This section determines the biaxial strain in the (001) plane at which ZrSi2GeO8 (C2/m) has a band gap of 5.665 eV, within 0.020 eV, using GLLB-SC in GPAW. Structural relaxation preceded the calculations and was done with r2SCAN. Runs are restricted to 0, +0.8, +1.6 and +2.4 %, and no intermediate settings can be computed.

At 0 %, the first run gives 5.883 eV. Because the opening run already used the outermost setting and came out too high, the search could move in one direction only. The next run used +1.6 %, with the result 5.656 eV.

Since the result falls within the tolerance of the target, the search ends. For exactly 5.665 eV, interpolation between the runs suggests a setting of about +1.537 %.